# Finding the thickness of a film with (001) faces that gives Li2TiF6 (P4_2/mnm) a wanted mean nearest-neighbour distance

Using r2SCAN+D3(BJ)-ATM in the unnamed code, the mean nearest-neighbour distance of Li2TiF6 (P4_2/mnm) is calculated at several values of the thickness of a film with (001) faces until it comes to 1.876 Å, within 0.001 Å. The available settings are 4.5, 9.1, 13.6 and 18.1 Å. Runs at other values are not possible.

A first calculation at 18.1 Å gives 1.888 Å.

First run: extreme setting, value too high. Only the settings on one side remain, so 9.1 Å comes next. Result: 1.878 Å.

The last step went the right way but not far enough, so the next run is at 4.5 Å, further on. It gives 1.876 Å.

That is close enough to the target 1.876 Å, and the search ends after three runs.